Biaxial strain in the (100) plane and the volume per atom of Sr2ZnN2 (I4/mmm)

This section determines, by LDA calculations in SIESTA, the biaxial strain in the (100) plane for which the volume per atom of Sr2ZnN2 (I4/mmm) is 17.43 Å³, within 0.05 Å³. The admissible settings for a run are limited to -2, -1, 0, +1 and +2 %.

The search begins at +1 %, where the result is 18.17 Å³. At this stage the result was too high. It is known that stretching a crystal usually gives it more volume. Accordingly, the search moved to 0 %, where the calculated value was 17.92 Å³. A straight line through the last two runs reaches the target at about −2.0 %. The nearest available setting, −2 %, gives 17.44 Å³. This satisfies the tolerance. In total the search comprised three runs.